**Screening films that contain silicon for a target work function**

We are looking for a crystal with a work function of 4.69 eV, give or take 0.04 eV, among 12 films that contain silicon. Each candidate is calculated in turn with PBE, using VASP 6.6.1.

From earlier work, the mean nearest-neighbour distance of each candidate is as follows.

```
candidate       crystal structure                    film  mean nearest-neighbour distance (Å)
Co2NiSi6(100)                Immm                   5.7 Å                                2.307
PrAg2Si2(100)              I4/mmm                   4.2 Å                                2.571
Ni3Si2Ge(001)                   –  8 Å, Ge at the surface                                2.297
Pt2Si3(0001)             P6_3/mmc                  12.1 Å                                2.450
NbReSi(10-10)               P-62m                  17.8 Å                                2.528
HfSi(10-10)             NiAs type                  13.0 Å                                2.684
NbW2Si6(100)                 C2/m                   8.0 Å                                2.562
CoIrSi2(010)               Pmc2_1                  12.4 Å                                2.294
TiNbSi2(010)                 Immm                   9.1 Å                                2.589
TiSi2(001)                   Fddd                   4.3 Å                                2.478
ZnSiSb2(11-20)               P3m1                   6.5 Å                                2.573
SiC3(11-20)                   R3m                   8.5 Å                                1.590
```

Earlier results for films that contain silicon show that those with a larger mean nearest-neighbour distance mostly have a smaller work function, which guides the choice here.

We begin with Pt2Si3(0001). Its work function is calculated as 4.34 eV.

As the result is below the target, the next candidate should have a smaller mean nearest-neighbour distance. CoIrSi2(010), at 2.294 Å, comes out at 4.70 eV.

That is the one. Two runs in all.